**Pressure and the volume per atom of GeO2 (rutile)**

The task is to find the pressure at which the volume per atom of GeO2 (rutile) reaches 9.51 Å³, within 0.02 Å³. TPSS calculations in VASP 6.6.1 provide the answer. The setup permits calculations at 0, 3, 6, 9 and 12 GPa and at no other settings.

A first calculation at 0 GPa returns 9.75 Å³. The current result is too high, and pressure lowers the volume per atom. The search therefore tries 3 GPa next and obtains 9.62 Å³. A straight line through the last two runs reaches the target at about 5.5 GPa. The nearest available setting is 6 GPa, which gives 9.51 Å³. That result meets the tolerance, and the search ends after three runs.

For reference, the table lists each run described above in order of execution.

```
pressure (GPa)  volume per atom (Å³)
0                               9.75
3                               9.62
6                               9.51
```